The question was which pressure brings the lattice parameter a of SrHfSb6 (Cm) to 8.9680 Å, give or take 0.0300 Å. I answered it with PBE runs in VASP 6.6.1. The calculations can only be done at 0, 1.5, 3 and 6 GPa, so those are the values to pick from.

The starting point was 0 GPa, which gave 9.4563 Å. So far the value is too high. Since pressure usually shortens the lattice parameters, the next setting should be 1.5 GPa. It gives 9.2987 Å. A straight line through the two latest results hits the target near 4.6 GPa. The nearest setting is 6 GPa, and there the result was 8.9482 Å. This lies within the tolerance of the target. The search took three runs.